### Tuning the Fermi velocity of NbCoRhRu (Pmmm) by biaxial strain in the (001) plane

The question is at which biaxial strain in the (001) plane the Fermi velocity of NbCoRhRu (Pmmm) comes to 3.776 ×10⁵ m/s to within 0.020 ×10⁵ m/s. It is answered by calculations with PW91 in FLEUR. Before these calculations, all structures were relaxed with PBEsol. No setting other than 0, +1.5, +3 and +4.5 % can be used in the runs.

Run 1, at 0 %, gives 4.044 ×10⁵ m/s. The first run used an end setting of the range and its result was too high, so only settings on one side remain. The next is +1.5 %, which gives 3.945 ×10⁵ m/s.

A straight line through the last two runs reaches the target at about +4.1 %. The nearest available setting is +4.5 %, which gives 3.555 ×10⁵ m/s. On a linear estimate the target lies at about +2.8 %. Of the settings available, +3 % is nearest. It gives 3.776 ×10⁵ m/s. That lies within the tolerance, and no further runs are needed.